I looked for the biaxial strain in the (100) plane at which CdGeAs2 (Aem2) has a volume per atom of 26.248 Å³, allowing 0.040 Å³ either way, and used PBEsol in SIESTA for every run. The settings are limited to -0.8, 0, +0.8 and +1.6 %, so any run has to use one of them.

The first run, at 0 %, gave 25.726 Å³. The value so far is too low. Since stretching a crystal usually gives it more volume, I moved to +0.8 %, which gave 25.984 Å³. Drawing a straight line through the last two results, I expected the target near +1.62 %. The closest setting I could use was +1.6 %, which gave 26.239 Å³. Since this lies within the tolerance, no further runs were needed. The search took three runs in total.